# Finding the strain along [100] under uniaxial stress that gives Al2SbP (P-4m2) the transverse strain we want

The question here is at which strain along [100] under uniaxial stress the transverse strain of Al2SbP (P-4m2) reaches 0.50 %, within 0.05 %. We'll answer it with PBE+D3(BJ) calculations in GPAW 26.7.0. We can only run it at -2, -1, +1 and +2 %, so those are the settings to pick from.

Starting at +2 %, we get -0.53 %. The value so far is too low, and we know that a crystal that is stretched in one direction usually shrinks across it. That points us to +1 %, which gives -0.26 %.

From a straight line through the last two runs, the target should be around -1.8 %. We run at -2 %, the nearest available setting, and get 0.51 %. So we're within the tolerance, and that ends the search.